The aim is to find the pressure that brings the volume per atom of CdTe (wurtzite) to 33.31 Å³, to within 0.05 Å³. Calculations use WC in SIESTA 5.4.2. We can run at 0, 0.5, 1 and 1.5 GPa only.

Starting at 0 GPa, the calculation yields 34.43 Å³. It is known that pressure lowers the volume per atom. As the current value is too high, the search moves to 0.5 GPa and obtains 34.07 Å³. From a straight line through the two latest results, the target should lie near 1.56 GPa. The closest setting, 1.5 GPa, gives 33.34 Å³. This lies within the tolerance of the target, so the search ends after three runs.